We want the biaxial strain in the (0001) plane at which WMo2Te2Se2S2 (P3m1) has a volume per atom of 20.97 Å³. A deviation of up to 0.05 Å³ is acceptable. The calculations use r2SCAN+D3(BJ) in VASP 6.6.1. Only the settings -3, -2, -1 and 0 % are open to us.

The first run, at -1 %, gives 21.32 Å³. So far the value is too high. We know that stretching a crystal usually gives it more volume. The search therefore moves to -3 %. The result is 20.62 Å³. Draw a straight line through the last two results. It meets the target near -2.0 %. We run the nearest setting, -2 %, and get 20.97 Å³. This meets the target within the tolerance. The search took three runs.